# A crystal with a given effective hole mass among crystals of two elements

Among 17 crystals of two elements, one with an effective hole mass of 0.725 mₑ (tolerance 0.060 mₑ) is sought. Each candidate is calculated in turn with PBEsol in Quantum ESPRESSO. The table lists the band gap of every candidate, as known from earlier calculations.

```
candidate    structure  band gap (eV)
MgTe          wurtzite           2.39
Si3N4             P31c           4.54
LiS           P6_3/mmc           0.93
BaTe         rock salt           1.42
ZnTe            P6_422           0.47
Ru2Si3            Pbcn           0.54
SnF2        P2_12_12_1           3.14
Li3As           P6/mmm           0.84
WS3             P2_1/c           0.92
MgSe2             Pa-3           1.61
Si13Ge             R3m           0.43
GeC        zinc blende           1.53
NaO               Immm           1.89
In2S3               Cc           1.53
ZnO           wurtzite           0.72
Si4Ge              R3m           0.42
SrSe         CsCl type           1.21
```

The choice is guided by earlier results for crystals of two elements: a larger band gap mostly means a larger effective hole mass.

For Ru2Si3, tried first, the effective hole mass comes out at 0.265 mₑ. Too low. Next is SrSe, whose band gap is larger (1.21 eV). Result: 0.324 mₑ. The result is too low. NaO, with the larger band gap of 1.89 eV, follows and gives 2.759 mₑ. A linear estimate places the target near a band gap of 1.32 eV. Of the remaining candidates, BaTe (1.42 eV) is closest and yields 0.366 mₑ. Too low, hence MgSe2, with band gap 1.61 eV, which is larger. It gives 0.709 mₑ. The result meets 0.725 mₑ within the tolerance, and this crystal is the one looked for.